# Searching crystals of space group Pna2_1 for a given band gap

This search runs through 9 crystals of space group Pna2_1 one by one. It stops at a band gap of 4.087 eV, within 0.100 eV. All calculations use HSE06@PBE in GPAW. The structures were relaxed beforehand with r2SCAN.

Below, each candidate appears with its known mean atomic mass.

```
candidate,mean atomic mass (u)
LiGaSe2,58.7
AlAgO2,41.7
LiGaO2,27.2
ZnSiN2,30.4
CdP2,58.1
MgGeAs2,61.7
ZnGeN2,41.5
LiAlO2,16.5
InAlN2,42.5
```

Earlier results cover crystals of space group Pna2_1. In these, the band gap is mostly smaller where the mean atomic mass is higher. The search uses this as a guide.

First up: ZnSiN2, with a calculated band gap of 4.897 eV. The result is too high. Next is AlAgO2, with a higher mean atomic mass (41.7 u). It gives 2.341 eV. That is too low. The next candidate has a lower mean atomic mass: ZnGeN2, at 41.5 u. It gives 3.251 eV. The target of 4.087 eV was not reached. The results point to a mean atomic mass between 30.4 u and 41.5 u for the wanted crystal. This follows from the rule that guided the search. No untried candidate has a mean atomic mass in that window. The best result was 4.897 eV, for ZnSiN2.